## GaInAs2 (Cm): the strain along [010] under uniaxial stress required for a given volume per atom

It was to be found at which strain along [010] under uniaxial stress the volume per atom of GaInAs2 (Cm) comes to 26.737 Å³, within 0.020 Å³. For this, calculations were run with PET-OMat-S in UPET. Only -0.8, 0, +0.8 and +1.6 % are available as settings for these runs.

A value of 26.616 Å³ was obtained from the first run, at 0 %. Because the result so far was too low and stretching a crystal usually gives it more volume, +1.6 % was chosen next. It gave 26.831 Å³. A straight line through the last two results gives about +0.90 % for the target. The nearest available setting is +0.8 %, which gave 26.728 Å³. This agrees with the target of 26.737 Å³ within the tolerance. In total, three runs were made.